At what share of Cr replaced by Mo does the volume per atom of CrB4 (Immm) come to 7.45 Å³, within 0.06 Å³? To answer this, we carried out SevenNet-0 calculations with SevenNet. The setting can take only the values 0, 33.3, 66.7 and 100 %, and no other values were available for the calculations.

We started at 66.7 %, which gives 8.30 Å³. The result is too high, but with only one point the direction of change is unknown. A second run at 100 % gives 8.73 Å³. Fitting a straight line to the last two points gives an estimate of about 1 %. The next run is at the nearest available setting, 0 %, and gives 7.45 Å³. This is within the tolerance of the target, and the search ends here.